**Which of the crystals that contain lithium meets the net spin moment per atom target**

This search goes through 13 crystals that contain lithium, one at a time, until one shows a net spin moment per atom of 0.124 μB within 0.030 μB. Method: r2SCAN in VASP 6.6.1. Known mean nearest-neighbour distance of the candidates, taken from earlier calculations:

\begin{tabular}{lrr}
\hline
candidate & structure & mean nearest-neighbour distance (Å) \\
\hline
LiErHg2 & Heusler & 3.0506 \\
Li6MnCl8 & Fm-3m & 2.5425 \\
LiV2O5 & Pnma & 1.7323 \\
Li2MnSnS4 & Pc & 2.4108 \\
Li4NiRu3O8 & R-3m & 2.0712 \\
LiCu2F6 & P321 & 1.8747 \\
LiV2O5 & Pmmn & 1.7775 \\
LiGaNiCl6 & P-31c & 2.3997 \\
LiFeSb & P4/nmm & 2.7124 \\
Li3PdOs3O8 & R-3m & 2.0907 \\
LiGdHg2 & Heusler & 3.0830 \\
Li6VBr8 & Fm-3m & 2.6903 \\
Li3PdRu3O8 & R-3m & 2.0625 \\
\hline
\end{tabular}

The choice follows earlier results for crystals that contain lithium: those with a larger mean nearest-neighbour distance mostly have a larger net spin moment per atom as well.

Starting with Li2MnSnS4: 0.625 μB. That is too high, so the next candidate should have a smaller mean nearest-neighbour distance: LiCu2F6, with 1.8747 Å, which gives 0.333 μB. Since the value is too high, LiV2O5 (Pnma) is tried next for its smaller mean nearest-neighbour distance of 1.7323 Å. It gives 0.125 μB. That matches the target of 0.124 μB within the tolerance. Search done after three runs.